For WMoN2 (Imm2), the strain along [100] under uniaxial stress is sought at which the density equals 12.438 g/cm³ to within 0.005 g/cm³. The runs are done with SevenNet-l3i5 in SevenNet 0.13.0. Runs are available only at -1, -0.5, 0, +0.5 and +1 %.

The first run, at 0 %, gives 12.486 g/cm³. It is known that stretching a crystal usually lowers its density. The value so far being too high, +0.5 % was chosen next and gave 12.463 g/cm³. A linear estimate from the last two results puts the target near +1.04 %. The closest setting is +1 %, which gives 12.439 g/cm³. With 12.439 g/cm³ at +1 %, the target of 12.438 g/cm³ is met after three runs.